Films with (110) faces screened for ionisation energy

I used PBEsol in VASP 6.6.1 to find which of 11 films with (110) faces reaches an ionisation energy of 5.052 eV. The tolerance was 0.090 eV, and each run covered one candidate.

Each candidate's band gap is known from earlier calculations, as follows:

| candidate | crystal structure | film | band gap (eV) |
|---|---|---|---|
| CdTe(110) | – | 9 Å, Te at the surface | 1.427 |
| Sn(110) | Ia-3 | 8.4 Å, H-capped | 0.153 |
| TaGaO4(110) | I4_1/amd | 4.5 Å | 2.522 |
| GaSb(110) | zinc blende | 4.3 Å | 0.899 |
| Cs2SnI4Br2(110) | Imm2 | 19.8 Å | 0.433 |
| InAs(110) | zinc blende | 8.6 Å | 0.844 |
| LiCl(110) | rock salt | 7.2 Å | 5.170 |
| AlSb(110) | zinc blende | 4.4 Å | 1.351 |
| Ge2Sb2Te5(110) | P-1 | 10.1 Å | 0.242 |
| MgZnSe2(110) | I-42d | 6.2 Å | 2.322 |
| Sc4AlN5(110) | C2/m | 8.8 Å | 0.671 |

Earlier results tell us something about films with (110) faces. When the band gap is larger, the ionisation energy is mostly higher too. I relied on that.

I started with Cs2SnI4Br2(110), which gives 5.663 eV. That is too high. So the next candidate has a smaller band gap: Sn(110), at 0.153 eV. It gives 4.465 eV. The result is below the target. I moved to a crystal with a larger band gap, Ge2Sb2Te5(110) with 0.242 eV. It comes out at 4.697 eV. The short answer is that the search found nothing. In total it took three runs. Based on what we computed and on the search rule, the band gap we need lies between 0.242 eV and 0.433 eV. I went through the candidates we had not tried yet. None of them has a band gap in that range. The best we got was 4.697 eV, for Ge2Sb2Te5(110).